Finding the pressure that gives Bi (P4/nmm) the right lattice parameter a

This search looks for the pressure that brings the lattice parameter a of Bi (P4/nmm) to 4.587 Å, to within 0.004 Å, using optB88-vdW in VASP 6.6.1. Runs are available at 0, 0.5, 1, 1.5 and 2 GPa and at no other settings.

To begin with, a run at 0.5 GPa gives 4.611 Å. So far the result is too high. Physics offers a guide here: pressure usually shortens the lattice parameters. Following that hint, the next run uses 1 GPa and yields 4.594 Å. The direction was right and the distance too short. Going on to 2 GPa gives 4.558 Å. The target lies between the results at 1 GPa and 2 GPa, so the next run is made at 1.5 GPa, which falls between the two. It gives 4.576 Å. In the end no setting hits the mark. The neighbouring settings 1 GPa and 1.5 GPa give results that bracket the target of 4.587 Å, yet neither falls within the tolerance. The closer of the two is 1 GPa, at 4.594 Å, and a straight line between the two results would reach the target at roughly 1.19 GPa.